We have 8 crystals of space group Fmmm that contain molybdenum. We look for one with a bulk modulus of 275.10 GPa, within 3.00 GPa. Each candidate is calculated separately with PET-OMat-S, using UPET. Each candidate's formation energy is known from earlier calculations and is shown in the table.

```
candidate  formation energy (eV/atom)
W4Mo3                         -0.0067
W6Mo                          -0.0028
WMo6                          -0.0019
W2MoSi6                       -0.3843
ReMo2                          0.0657
W5Mo2                         -0.0047
ZrMoSi                        -0.4926
Ta2WMo2                       -0.0753
```

For crystals of space group Fmmm that contain molybdenum, earlier results link the two properties: a higher formation energy mostly comes with a higher bulk modulus. This tells us which candidate to try.

For Ta2WMo2, the first candidate, we get 233.09 GPa.

The result lies below the target. So we turn to WMo6, which has a higher formation energy of -0.0019 eV/atom. Its value is 253.46 GPa.

Too low. We move to a higher formation energy and choose ReMo2 (0.0657 eV/atom). This gives 276.53 GPa.

The calculation for ReMo2 gives 276.53 GPa, within the tolerance. The answer is ReMo2, found after three runs.